I looked for a crystal with an ionisation energy of 5.20 eV, within 0.03 eV, among 8 films that contain gallium, working through them one at a time with PBEsol in VASP.

The following table gives the mean nearest-neighbour distance of all the candidates, as found in earlier calculations.

```
candidate          crystal structure    film  mean nearest-neighbour distance (Å)
GaInP2(110)                    I-42d   4.0 Å                                2.343
GaN(10-10)                  wurtzite   5.5 Å                                1.841
AlGaO3(100)                     C2/m  11.7 Å                                1.844
Al2GaAs3(010)                   Imm2  18.1 Å                                2.449
GaIn2AsP2(010)                  Imm2  18.4 Å                                2.437
Ga3SbAsP(11-20)                 P3m1   4.1 Å                                2.389
Al3Ga2Sb4P(11-20)                R3m   6.4 Å                                2.564
GaAgSe2(110)                   I-42d   6.3 Å                                2.412
```

In earlier results for films that contain gallium, the ones with a larger mean nearest-neighbour distance mostly have a lower ionisation energy, so I picked candidates with that in mind. The first candidate was AlGaO3(100), with an ionisation energy of 6.83 eV. That is too high, so next I took a crystal with a larger mean nearest-neighbour distance: Al3Ga2Sb4P(11-20), whose mean nearest-neighbour distance is 2.564 Å. It gave 4.93 eV. A linear estimate from the last two results gives a mean nearest-neighbour distance of roughly 2.462 Å, so I took Al2GaAs3(010), the nearest of those left at 2.449 Å, and got 5.17 eV. That makes this crystal the one being looked for, and the search stops here.